Looking through crystals of space group Pnma for a wanted maximum atomic spin moment

Search over 13 crystals of space group Pnma for a maximum atomic spin moment of 1.7 μB, to within 0.1 μB. Calculations: PBE in VASP, one crystal at a time. From previous calculations, the mean nearest-neighbour distance of each candidate is as follows.

| candidate | mean nearest-neighbour distance (Å) |
|---|---|
| NbCrP | 2.417 |
| Co2Si | 2.304 |
| LiMnPO4 | 1.720 |
| LiFePO4 | 1.705 |
| MgRuO3 | 1.992 |
| LaFeO3 | 2.072 |
| TiNiGe | 2.456 |
| V2O3 | 2.010 |
| CoMoB | 2.179 |
| MnB | 1.982 |
| BiFeO3 | 2.050 |
| VCoSi | 2.334 |
| TiNiSi | 2.401 |

Within crystals of space group Pnma, earlier results suggest that a larger mean nearest-neighbour distance mostly means a smaller maximum atomic spin moment. Candidates picked with that in mind. First candidate: MnB, maximum atomic spin moment 1.9 μB. Too high, so next a crystal with a larger mean nearest-neighbour distance: V2O3 (mean nearest-neighbour distance 2.010 Å), which gives 1.7 μB. Match found: this is the crystal that was looked for. Search closed.